The study searches 14 crystals of space group P-62m for one with an elastic constant C13 of 198.11 GPa, within 7.00 GPa. We compute the elastic constant C13 for one candidate after another, using PET-OMat-S in UPET.

From earlier calculations, the mean nearest-neighbour distance of each candidate is known:

| candidate | mean nearest-neighbour distance (Å) |
|---|---|
| Zr3P2S3 | 2.58 |
| NbCoSi | 2.45 |
| NbCoB | 2.28 |
| VNiSi | 2.36 |
| MnFeSb | 2.59 |
| Ta6Si2Ge | 2.64 |
| NiIrSi | 2.32 |
| Ti3P2S3 | 2.44 |
| SrLiP | 2.90 |
| VRuSi | 2.46 |
| YAlPt | 2.78 |
| TiCrB | 2.29 |
| Hf3P2S3 | 2.56 |
| Cs3NbAl2Ge3 | 3.03 |

Earlier results for crystals of space group P-62m show that those with a larger mean nearest-neighbour distance mostly have a lower elastic constant C13. This guides the choice of candidates. The search starts with Hf3P2S3 and yields 31.00 GPa. Since the value lies below the target, we choose a smaller mean nearest-neighbour distance and calculate TiCrB (2.29 Å), which gives 134.86 GPa. Too low. The next candidate, NbCoB, has a smaller mean nearest-neighbour distance (2.28 Å) and yields 191.75 GPa. That matches the target of 198.11 GPa, and the search stops after three runs.